# Screening crystals that contain titanium for a target formation energy

Goal: find one of 14 crystals that contain titanium with a formation energy of -0.5476 eV/atom, within 0.0600 eV/atom. Candidates are calculated one by one with PBEsol in the unnamed code. The following table gives the known mean nearest-neighbour distance of the candidates. All values are from earlier calculations.

| candidate | structure | mean nearest-neighbour distance (Å) |
|---|---|---|
| TiCu2 | P6/mmm | 2.45 |
| Ti6Ta5NbAl12 | I4/mmm | 2.80 |
| TiTa2W | Heusler | 2.79 |
| Ti4CN3 | P4/mmm | 2.10 |
| BaSrTiNbO6 | Pmmm | 2.16 |
| ZrTiCrN3 | P3m1 | 2.11 |
| Ti2MoN3 | I4/mmm | 2.10 |
| TiAl6W | P4/mmm | 2.68 |
| TiAu4Pt4 | Cm | 2.73 |
| TiPd | P2_1/m | 2.67 |
| TiTaSi2 | R-3m | 2.52 |
| Cs4Ti2S5 | Cm | 2.68 |
| ZrTi2WSi8 | Amm2 | 2.51 |
| KLaTi2Se6 | P4/mmm | 2.66 |

Earlier results for crystals that contain titanium show that those with a larger mean nearest-neighbour distance mostly have a higher formation energy. This guides the choice. First we calculate KLaTi2Se6. The formation energy is -1.2396 eV/atom. This is too low. So a crystal with a larger mean nearest-neighbour distance is next: Ti6Ta5NbAl12, with 2.80 Å. It gives -0.3239 eV/atom. A straight line through the last two results puts the target at a mean nearest-neighbour distance of about 2.77 Å. Among those left, TiTa2W comes nearest (2.79 Å). It gives -0.0194 eV/atom. TiTa2W goes the wrong way. The mean nearest-neighbour distance alone does not decide the result. We continue. Since the result exceeds the target, TiPd follows, its mean nearest-neighbour distance being smaller at 2.67 Å. The result is -0.5723 eV/atom. This crystal meets the target of -0.5476 eV/atom. The search ends here.